### Screening of crystals that contain magnesium for a target minimum direct gap

Which of 9 crystals that contain magnesium has a minimum direct gap of 1.511 eV within 0.200 eV? Candidates are calculated one after the other with PBE in VASP. The mean atomic mass of each candidate is already known and is listed below.

| candidate | structure | mean atomic mass (u) |
|---|---|---|
| Mg2AsF | R3m | 35.6 |
| MgAl2O4 | Imma | 20.3 |
| Mg2Cd2TeS3 | P3m1 | 62.2 |
| Mg7CdO8 | P2/m | 25.7 |
| Mg5Se2S3 | R3m | 37.6 |
| Mg3ZnO4 | P4/mmm | 25.3 |
| MgHfO3 | R3c | 50.2 |
| RbMg2AsS | I-4m2 | 48.2 |
| Mg6ZnCdSe8 | C2/m | 59.7 |

The selection uses a trend from earlier results for crystals that contain magnesium: where the mean atomic mass is higher, the minimum direct gap is mostly smaller.

For MgHfO3, the first candidate, the calculated minimum direct gap is 5.200 eV.

The result exceeds the target. The next candidate has a higher mean atomic mass: Mg2Cd2TeS3 (62.2 u), which gives 0.350 eV.

From a straight line through the two most recent results, the target lies at a mean atomic mass of about 59.3 u. The next run is therefore Mg6ZnCdSe8 (mean atomic mass 59.7 u), giving 0.625 eV.

The three runs completed do not yield the wanted crystal. Taken together with the search rule, they bound its mean atomic mass between 50.2 u and 59.7 u. None of the candidates not yet computed has a mean atomic mass in that interval, so the search stops here. The closest result was Mg6ZnCdSe8's, at 0.625 eV.